Biaxial strain in the (100) plane required for a target volume per atom in Bi2SeO2 (I4/mmm)

At which biaxial strain in the (100) plane does the volume per atom of Bi2SeO2 (I4/mmm) come to 18.62 Å³, within 0.04 Å³? Calculations with r2SCAN in the unnamed code answer this. The available settings are limited to 0, +1, +2 and +3 %, and no runs are possible between or beyond them.

Starting at +3 %, the calculation gives 19.35 Å³. With the result too high, the choice of the next setting follows from the fact that stretching a crystal usually gives it more volume. Running +2 % gives 19.10 Å³. Drawing a straight line through the last two results gives about +0.1 % for the target. The closest setting that can be run is 0 %. It gives 18.61 Å³. That result is close enough to 18.62 Å³, and the search stops.